Calculations with PBE in VASP, one candidate at a time, are used to find which of 9 crystals of space group R3m has a maximum zone-centre phonon frequency without LO shift of 271.6 cm⁻¹, within 10.0 cm⁻¹.

We start from known values. The volume per atom of each candidate has been calculated before, and the table shows the results.

```
candidate,volume per atom (Å³)
MgZn4Te5,30.472
Al4Ga3As7,23.625
Si3Sn,23.975
BaMgTeSe,31.640
MgHgS2,24.933
CsLiICl,35.448
Zn2BeHg2Te5,30.964
BaSrZr2O6,14.908
BaCeO2F2,16.929
```

Among crystals of space group R3m, a larger volume per atom mostly goes with a lower maximum zone-centre phonon frequency without LO shift, according to earlier results. This helps us choose the next candidate.

1. Our first choice is MgHgS2, which gives 316.4 cm⁻¹.
2. Too high. We therefore choose MgZn4Te5, whose volume per atom is larger (30.472 Å³), and find 274.3 cm⁻¹.

Since this crystal meets the target, the search is finished after two runs.